For CuRu (R-3m), which share of Cu replaced by Ag brings the mean nearest-neighbour distance to 2.611 Å? We accept a result within 0.005 Å. Calculations are done with PBEsol, using VASP 6.6.1. The setting is limited to a fixed set. It can take 0, 25, 50, 75 and 100 %, and nothing in between.

First run: 25 %. Result: 2.630 Å.

The value is too high. We do not yet know the direction, so we try 0 %. This gives 2.609 Å. Close enough. The search stops after two runs.